I looked for the biaxial strain in the (0001) plane at which the strain normal to the plane of GaAlP2 (P3m1) hits 0.68 % (tolerance 0.09 %), using r2SCAN in GPAW. Runs are only available at -2, -1, +1 and +2 %.

Starting at −1 %: 0.44 %. A crystal that is stretched in a plane usually gets thinner across it. With the current value too low, that points to −2 %, and the run there gives 0.90 %. No setting reaches 0.68 % within the tolerance. −2 % and −1 % are neighbours and bracket it, but both miss. The closest is −2 % with 0.90 %, and a straight line between the two results crosses 0.68 % at about −1.5 %.